At which share of Al replaced by Ga does the band gap of LiAlO2 (R-3m) come to 3.936 eV, within a tolerance of 0.100 eV? This is established through calculations with revPBE using the unnamed code. Calculations can be performed only at the following settings: 0, 33.3, 66.7 and 100 %.

An initial calculation at 100 % yields 3.658 eV. The search began at the edge of the range of settings, where the computed value proved too low. All remaining candidates lie on a single side, and among them 66.7 % is examined next, with a result of 4.138 eV. The target of 3.936 eV is bracketed by the results for 66.7 % and 100 %, which are neighbours among the available settings, and neither is within the tolerance. The setting 66.7 % comes nearest, with 4.138 eV, and a straight-line interpolation suggests that the target corresponds to about 81 %.